Target: a maximum zone-centre phonon frequency without LO shift of 368.58 cm⁻¹ for GaP (wurtzite), within 2.00 cm⁻¹. Setting to vary: biaxial strain in the (10-10) plane. Each value is calculated with LDA in GPAW 26.7.0. Runs are possible only at -2, -1, 0, +1 and +2 %.

At -1 %, the first run gives 387.76 cm⁻¹.

The value is too high. We do not yet know the direction, so we try -2 %. This gives 397.48 cm⁻¹.

The linear estimate from the last two runs is about +1.0 %. We take +1 %, the closest available setting. The result is 369.06 cm⁻¹.

The result lies within the tolerance, so the search is over.

The table sums up the runs. The rows follow the order of calculation.

| strain (%) | max. phonon at Γ, no LO shift (cm⁻¹) |
|---|---|
| -1 | 387.76 |
| -2 | 397.48 |
| 1 | 369.06 |